In this part I wanted to find out at which biaxial strain in the (100) plane the mean nearest-neighbour distance of Ti6CN5 (C2/m) reaches 2.1107 Å, within 0.0010 Å. To answer this I ran calculations with MACE-MPA-0 in MACE 0.3.16. The settings available to me were -1, 0, +1 and +2 %, and no others.

I started at +2 % and got 2.1300 Å. Because stretching a crystal usually moves its atoms apart, and my value was too high, I tried 0 % next and obtained 2.1113 Å. Since this lies within the tolerance, I took it as the final result and stopped.